# Candidate search for a specified maximum atomic spin moment among crystals that contain antimony

Among 11 crystals that contain antimony, a crystal with a maximum atomic spin moment of 2.430 μB, within 0.100 μB, was sought. Candidates were calculated one after another using PBEsol in VASP 6.6.1. All structures used here had been relaxed beforehand with PBE.

Earlier calculations had already given density of states near the Fermi level for every candidate. These values are listed below.

```
candidate      structure  DOS within 0.2 eV of the Fermi level (states/eV per atom)
CoAgSnSb          Pmn2_1                                                      0.653
Mn2PbSb            P-6m2                                                      0.549
Na2Ti2Sb2O        I4/mmm                                                      0.580
Mn2CoCuSb2           R3m                                                      0.284
CrSbPO            P4/nmm                                                      0.480
Mn2CoAuSb2           R3m                                                      0.329
Mn3Ni3SbP2           P-6                                                      0.729
CeTi2Ge2Sb          P4mm                                                      1.939
MnNiSb      half-Heusler                                                      0.250
Mn2CoPdSb2           R3m                                                      0.469
CeTi2Si2Sb          P4mm                                                      1.810
```

In earlier results for crystals that contain antimony, a smaller maximum atomic spin moment was mostly found where the density of states near the Fermi level was higher. This trend guided the search. The first candidate was CeTi2Ge2Sb, with a maximum atomic spin moment of 0.697 μB. Since the last result fell short of the target, Mn3Ni3SbP2 was tried next, as its density of states near the Fermi level of 0.729 states/eV per atom was lower. It gave 2.482 μB. This crystal was accepted as the one sought, which ended the search.